Screening crystals that contain niobium for a wanted formation energy

Among 11 crystals that contain niobium, which one has a formation energy of -0.3595 eV/atom, within 0.0300 eV/atom? We calculate the formation energy one candidate at a time with PET-MAD-S 1.6 in UPET. The earlier calculations give us the mean nearest-neighbour distance of every candidate, as the table shows:

| candidate | structure | mean nearest-neighbour distance (Å) |
|---|---|---|
| TaNbPd2 | Pccm | 2.6983 |
| Ti2NbSi2Ge | P2/m | 2.5825 |
| Ta2Nb2As3P | P1 | 2.5755 |
| NbMoCN | R3m | 2.1555 |
| Nb2AsP | Cc | 2.5551 |
| TaNbP2 | P-6m2 | 2.5356 |
| Ti2NbN3 | Pmmm | 2.1342 |
| TiNbSi2 | P-6m2 | 2.6606 |
| Ta2Nb3N5 | R-3m | 2.1856 |
| TiNbSi4 | Amm2 | 2.4973 |
| TiTa2NbC4 | C2/m | 2.1972 |

Earlier results for crystals that contain niobium show that a larger mean nearest-neighbour distance mostly goes with a higher formation energy, and we use that to pick the next candidate.

The first candidate is TiTa2NbC4, with a formation energy of -0.8360 eV/atom. Since that is too low, TaNbP2, with a larger mean nearest-neighbour distance of 2.5356 Å, is next. Result: -1.0683 eV/atom. For TaNbP2 the rule of thumb fails, and the result drifts away from the target. So the mean nearest-neighbour distance isn't everything, and we carry on. We're below the target, so we pick TaNbPd2, whose mean nearest-neighbour distance of 2.6983 Å is larger. That gives -0.3569 eV/atom. So this is the crystal we were looking for.